The aim was to find the thickness of a film with (11-20) faces at which the surface energy of AlP (wurtzite) reached 0.808 J/m², within 0.001 J/m². This was determined by calculations with PBE in VASP 6.6.1. Only the settings 3.9, 7.8, 11.7 and 15.5 Å were open to calculation.

Starting at 11.7 Å, the calculation returned 0.806 J/m².

The result fell short of the target, but one run alone did not indicate the direction. A second run at 15.5 Å gave 0.808 J/m².

This was within the tolerance, and the search ended.